### The density of HfAl2SnO6 (P4/mmm) as a function of pressure

The question is at which pressure the density of HfAl2SnO6 (P4/mmm) reaches 7.510 g/cm³, within 0.010 g/cm³. Calculations with PET-OMAD-S in UPET 0.3.1 answer it. Calculations are available only at 0, 2, 4 and 6 GPa, so the answer must be chosen from these settings.

Starting at 0 GPa gives 7.443 g/cm³. The value so far is too low. Since pressure raises the density, the next run uses 4 GPa, which gives 7.583 g/cm³. A linear estimate places the target at about 1.9 GPa. At 2 GPa, the nearest available setting, the result is 7.514 g/cm³. With this result inside the tolerance, the search stops.